### Searching crystals of space group Pm for a wanted Debye temperature

Using PET-OMat-S in UPET 0.3.1, the Debye temperature was calculated for one candidate at a time, to find which of 12 crystals of space group Pm reaches 275.5 K, within 10.0 K. The volume per atom of each candidate is known from earlier calculations and listed below.

| candidate | volume per atom (Å³) |
|---|---|
| CoPt2RuSi4 | 14.1 |
| Mo2SiGe3 | 15.6 |
| ScAl2GaN4 | 11.8 |
| TaNbN2 | 11.7 |
| Al3In5Sb6P2 | 31.2 |
| TaNb3P2N2 | 13.8 |
| Mg4Cd4Te5Se3 | 32.6 |
| Co3NiSi3Ge | 12.2 |
| Al2GaIn3As6 | 26.5 |
| HfTiMo2Si4 | 15.1 |
| Ni3IrSi2Ge2 | 13.6 |
| Al4Ga2Sb3P3 | 25.2 |

Earlier results for crystals of space group Pm show that those with a larger volume per atom mostly have a lower Debye temperature. This guides the choice of the next candidate.

The search begins with Ni3IrSi2Ge2, which gives 377.3 K. That is too high, so a crystal with a larger volume per atom comes next: Mo2SiGe3, with a volume per atom of 15.6 Å³. It gives 463.6 K. The result for Mo2SiGe3 moved away from the target, against the rule of thumb, so the volume per atom is not all that matters. The search continues. Since the value is too high, the next candidate should have a larger volume per atom. That is Al2GaIn3As6, at 26.5 Å³, and it yields 279.3 K. That matches the target of 275.5 K, and the search ends with this crystal.